The question here is at which biaxial strain in the (0001) plane the strain normal to the plane of NaSbO3 (R-3) reaches 0.7 %, within 0.1 %. Calculations with LDA in CP2K 2026.2 answer it. One thing to be aware of is that the setting cannot be varied freely. Runs are possible at -1, -0.5, +0.5 and +1 % and at no other values.

Starting at +1 %, the value is -0.7 %. The current result is too low, and a crystal that is stretched in a plane usually gets thinner across it. Putting those two together, the next setting to try was -0.5 %. It gave 0.3 %. Drawing a straight line through the last two results puts the target at roughly -1.10 %. The closest setting I could use is -1 %, and it gives 0.7 %. That is close enough to 0.7 %, so no further runs were needed.